### Crystals of four elements with a target maximum zone-centre phonon frequency without LO shift: a computational search

We search 17 crystals of four elements for a maximum zone-centre phonon frequency without LO shift of 369.7 cm⁻¹, allowing a tolerance of 30.0 cm⁻¹. Each candidate is treated individually with UPET at the PET-OMat-S level.

For each candidate, the volume per atom has been determined in earlier calculations. These values are collected below.

```json
[
  {"candidate": "TiWCN", "structure": "P2/m", "volume per atom (Å³)": 10.0},
  {"candidate": "Ba2InPO6", "structure": "P4/mmm", "volume per atom (Å³)": 13.8},
  {"candidate": "AlAgSeS", "structure": "Cc", "volume per atom (Å³)": 23.3},
  {"candidate": "ZnHgPbSe3", "structure": "P3m1", "volume per atom (Å³)": 31.1},
  {"candidate": "NbAlAgRu", "structure": "I-4m2", "volume per atom (Å³)": 16.1},
  {"candidate": "Y2ScAl2N5", "structure": "C2/m", "volume per atom (Å³)": 12.1},
  {"candidate": "RbMg4ScAs4", "structure": "P2/m", "volume per atom (Å³)": 24.3},
  {"candidate": "CrFePd2P2", "structure": "P-62m", "volume per atom (Å³)": 13.8},
  {"candidate": "LiFePO4", "structure": "R-3", "volume per atom (Å³)": 11.9},
  {"candidate": "La2Pt3Ru3B4", "structure": "P6/mmm", "volume per atom (Å³)": 14.2},
  {"candidate": "Na2CoRuO4", "structure": "C2/m", "volume per atom (Å³)": 11.1},
  {"candidate": "Ti2VCo2Ge", "structure": "P-6m2", "volume per atom (Å³)": 13.6},
  {"candidate": "Hf2NbSnO8", "structure": "Amm2", "volume per atom (Å³)": 11.6},
  {"candidate": "Hf3Al2W3C4", "structure": "P3m1", "volume per atom (Å³)": 13.6},
  {"candidate": "LiVNCl", "structure": "P-6m2", "volume per atom (Å³)": 12.1},
  {"candidate": "Y2MgSiS6", "structure": "P-6m2", "volume per atom (Å³)": 23.0},
  {"candidate": "Al2GaSbAs2", "structure": "I-4m2", "volume per atom (Å³)": 25.8}
]
```

For crystals of four elements, prior data suggest that the volume per atom and the maximum zone-centre phonon frequency without LO shift move in opposite directions: a larger volume per atom mostly coincides with a lower maximum zone-centre phonon frequency without LO shift. This relation is used to guide the search.

The initial candidate, Na2CoRuO4, returns a maximum zone-centre phonon frequency without LO shift of 529.2 cm⁻¹. The value lies above the target. The next candidate, La2Pt3Ru3B4, has a larger volume per atom of 14.2 Å³ and gives 617.7 cm⁻¹. The result for La2Pt3Ru3B4 moved away from the target, contrary to the rule of thumb, indicating that the volume per atom is not the only factor. The search continues. With the result too high, Y2MgSiS6 is selected for its larger volume per atom (23.0 Å³). Its calculated value is 469.9 cm⁻¹. The linear estimate based on the preceding two results gives a volume per atom of roughly 29.0 Å³. We therefore calculate ZnHgPbSe3 (31.1 Å³), the closest remaining candidate, and obtain 182.1 cm⁻¹. A straight line through the last two results places the target at a volume per atom of about 25.8 Å³. Among the remaining candidates, Al2GaSbAs2 (25.8 Å³) comes closest and gives 353.1 cm⁻¹. This crystal is therefore the one sought, and the search ends after five runs.